Our goal is a strain normal to the plane of -0.7 % for ZrSiO4 (I4_1/a), within 0.1 %, and the setting we can change is the biaxial strain in the (100) plane. We find it by running rigid-ion Morse calculations in LAMMPS 22 Jul 2025. To answer this, we work with a short list of settings: -2, -1, +1 and +2 %. No other settings can be used for the runs.

As a starting point we choose +2 %, and the calculation gives -1.4 %.

At this point the result is too low. Here a basic fact helps us: a crystal that is stretched in a plane usually gets thinner across it. Following it, we choose -1 % for the next run and obtain 0.7 %.

If we draw a straight line through the last two results, it meets the target at roughly +1.0 %. We take the closest available setting, +1 %, and get -0.7 %.

This is close enough to the target of -0.7 %, so the search ends after three runs.